For Ba2ZrTiO6 (Pmm2), the biaxial strain in the (001) plane is varied until the volume per atom equals 13.849 Å³ within 0.030 Å³. All runs use LDA in VASP. Only the settings 0, +1, +2 and +3 % can be used for runs.

First, 0 % is tried, giving 13.499 Å³. So far the result is too low. It is known that stretching a crystal usually gives it more volume. The next setting was therefore +1 %, which gave 13.674 Å³. A straight line through the last two runs reaches the target at about +2.0 %. The nearest available setting, +2 %, gives 13.857 Å³. This is close enough to the target. The search was completed in three runs.